## Debye temperature among crystals that contain nitrogen

Goal: among 10 crystals that contain nitrogen, find one with a Debye temperature of 869.84 K, within 20.00 K. Debye temperature is calculated one candidate at a time with PET-OMAD-S in UPET.

Available beforehand: mean atomic mass for every candidate.

| candidate | structure | mean atomic mass (u) |
|---|---|---|
| AlBN2 | P-4m2 | 16.5 |
| ScAlInN3 | Cm | 38.1 |
| ScGa5N6 | Cm | 39.8 |
| Ta2Nb2V3N7 | C2/m | 57.0 |
| Sc3AlN4 | P-6m2 | 27.2 |
| CaZn2SbN | Pmmm | 61.3 |
| MgZrAl4N6 | Cm | 25.6 |
| Al5BPN5 | P3m1 | 20.6 |
| Mg3ZnW4N8 | C2/m | 61.6 |
| Ta3Mo3CN5 | P2 | 76.1 |

Guide for the selection: in earlier results for crystals that contain nitrogen, mean atomic masses and Debye temperatures mostly move in opposite directions. Starting point Mg3ZnW4N8, result 621.47 K. This lies below the target. A crystal with a lower mean atomic mass is tried next: ScAlInN3, at 38.1 u. The result is 482.64 K. The result for ScAlInN3 moved away from the target, against the rule of thumb. Mean atomic mass is not all that counts. Result too low. Next candidate AlBN2, mean atomic mass 16.5 u, lower than before. Result 1153.90 K. Line through the last two results: mean atomic mass ≈ 25.6 u. Nearest candidate left is MgZrAl4N6 at 25.6 u. It gives 704.56 K. A straight line through the last two results puts the target at a mean atomic mass of about 22.3 u. Closest remaining: Al5BPN5 (20.6 u), giving 883.11 K. Search closed. Al5BPN5 reaches 883.11 K against a target of 869.84 K.